### Screening crystals that contain nickel for a given density

Target: a density of 9.79 g/cm³, within 0.20 g/cm³. Candidates: 10 crystals that contain nickel. Method: MACE-MPA-0 in MACE 0.3.16, one candidate per run. The candidates and their known mean atomic masses:

```
candidate          mean atomic mass (u)
LuAlNiRe (F-43m)                 111.71
Fe3Ni8Pt (C2/m)                   69.35
NiCuPdSn (Pmmm)                   86.84
LuNiBC (P4/nmm)                   64.12
La2TiNiO6 (Fm-3m)                 48.04
FeCo3Ni3Pd (P4mm)                 64.39
Co2NiAg (P4/mmm)                  71.11
SrHfNi4Si4 (C2/m)                 61.32
Co3Ni4Pd8Pt (R3m)                 91.13
CoNiC2 (P4/mmm)                   35.41
```

The search is guided by earlier results for crystals that contain nickel, in which a higher mean atomic mass mostly came with a higher density.

For Co2NiAg, the first candidate, the density is 9.31 g/cm³. Since the value is below the target, the search moves to a higher mean atomic mass. NiCuPdSn, at 86.84 u, yields 9.91 g/cm³. This matches 9.79 g/cm³ within the tolerance. The search ends here.